Goal: the biaxial strain in the (11-20) plane at which In2O3 (P3_121) has a strain normal to the plane of -0.5 %, within 0.1 %. Calculations with r2SCAN in VASP. Only -1, -0.5, +0.5 and +1 % are available as settings.

Beginning at -0.5 %: 0.5 %. The result so far is too high, and a crystal that is stretched in a plane usually gets thinner across it. +1 % is therefore next and gives -0.9 %.

By a linear estimate the target lies at about +0.57 %. Next run at +0.5 %, the nearest setting: -0.5 %. This is within tolerance, and the search ends after three runs.